### Setting the lattice parameter a of Cr3Si (Pm-3n) by pressure

Objective: find the pressure at which the lattice parameter a of Cr3Si (Pm-3n) reaches 4.4197 Å, within 0.0040 Å. Method: SCAN calculations in VASP. Only the settings 0, 4, 8 and 16 GPa can be run.

A first calculation at 0 GPa returns 4.4579 Å. Status: too high. Because pressure usually shortens the lattice parameters, the search moves to 4 GPa, which yields 4.4370 Å. By a linear estimate, the target lies at about 7.3 GPa. Running at the nearest available setting, 8 GPa, gives 4.4173 Å. The target of 4.4197 Å is met within tolerance, and the search stops here.